### Setting the strain along [110] under uniaxial stress to reach a target mean nearest-neighbour distance in GaCuS2 (I-42d)

Using HSE06 in the unnamed plane-wave code, we searched for the strain along [110] under uniaxial stress at which GaCuS2 (I-42d) has a mean nearest-neighbour distance of 2.2886 Å, within 0.0006 Å. Only -3, -2, -1 and 0 % are available as settings for the runs.

The first run, at 0 %, gives 2.3009 Å. The current result is too high. Because stretching a crystal usually moves its atoms apart, the search moved to -1 %, which gave 2.2965 Å.

From a straight line through the last two results, the target lies at about -2.8 %. At -3 %, the closest setting, the value is 2.2889 Å. This is within the tolerance, and the search ends.